Target: a mean nearest-neighbour distance of 2.4712 Å for AlAs (zinc blende), within 0.0020 Å. The thickness of a film with (110) faces is varied. Runs use PET-OMat-S in UPET 0.3.1. Runs are available only at 4.1, 10.1, 16.2 and 22.3 Å.

The search starts at 10.1 Å. The result is 2.4613 Å.

The value is below the target. With one run the direction is not known, so the second run is at 22.3 Å. Result: 2.4705 Å. This meets the target of 2.4712 Å. No further runs.